I ask which of 9 crystals of three elements has a formation energy of −2.9832 eV/atom, within 0.1000 eV/atom, and calculate the formation energy one candidate at a time with LDA in VASP 6.6.1. From earlier calculations, I have the following values of mean nearest-neighbour distance for the candidates.

| candidate | structure | mean nearest-neighbour distance (Å) |
|---|---|---|
| SiSnAs2 | P3m1 | 2.5075 |
| Sc7BN8 | Cmmm | 2.1215 |
| Pd2Pt4Ge3 | Amm2 | 2.4873 |
| NiPdSi2 | Pmc2_1 | 2.3110 |
| ZrGe3O8 | Cmmm | 1.9040 |
| ZrWO5 | Cc | 1.8592 |
| Si4Ge3Sn | Pmm2 | 2.4099 |
| Ag2GeS3 | Cc | 2.2870 |
| CsRe2P2 | I4/mmm | 2.6349 |

For crystals of three elements, earlier results indicate that the formation energy is mostly higher where the mean nearest-neighbour distance is larger. This guides my choice.

1. The first candidate is NiPdSi2, for which I obtain −0.6073 eV/atom.
2. With the result above the target, I move to ZrWO5, whose mean nearest-neighbour distance of 1.8592 Å is smaller. The calculation gives −2.9859 eV/atom.

I therefore take this crystal as the one I was looking for, since its result meets the target within the tolerance. In total I made two runs.